At which pressure would the lattice parameter c of Zn5SeS4 (R3m) come to 46.852 Å, within 0.060 Å? This was determined by Stillinger-Weber calculations in LAMMPS. The set of settings at which runs could be made was restricted to 0, 3, 6 and 12 GPa.

The search began at 12 GPa, which gave 45.955 Å.

At this point the result was too low. It is known that pressure usually shortens the lattice parameters. The search therefore moved to 6 GPa, which gave 46.556 Å.

A straight line through the last two runs reached the target at about 3.0 GPa. The nearest setting available was 3 GPa, which gave 46.868 Å.

The result lay close enough to the target of 46.852 Å, so the search stopped here.